For YTaO4 (P-4m2), which pressure gives a change in volume per atom of -1.400 % within 0.200 %? Calculations with PBEsol in VASP answer this. Results can be obtained only for 2.5, 5, 7.5 and 10 GPa.

First run, at 10 GPa: -4.639 %. The first run used a setting at the end of the range. Its result was too low. Only settings on one side remain. The next run uses 5 GPa. It gives -2.479 %.

The last two points, joined by a straight line, hit the target near 2.5 GPa. Next run: 2.5 GPa. Result: -1.285 %. That meets the target of -1.400 % within the tolerance. No further runs are needed.